**Finding the biaxial strain in the (10-10) plane that gives Zn2GeSnO6 (R3) a chosen in-plane stress**

The question here is at which biaxial strain in the (10-10) plane the in-plane stress of Zn2GeSnO6 (R3) reaches -3.9 GPa, within 0.8 GPa. We answer it with SevenNet-0 calculations in SevenNet. Keep in mind that runs are possible only at -3, -1.5, +1.5 and +3 %, and at no other setting.

The first run is at +3 %, and it gives 7.9 GPa. The value so far is too high. We know that more stretching needs more tensile stress, so the next setting should be on the side this points to. That is -1.5 %, and it gives -4.4 GPa. This is close enough to -3.9 GPa, and we can stop after two runs.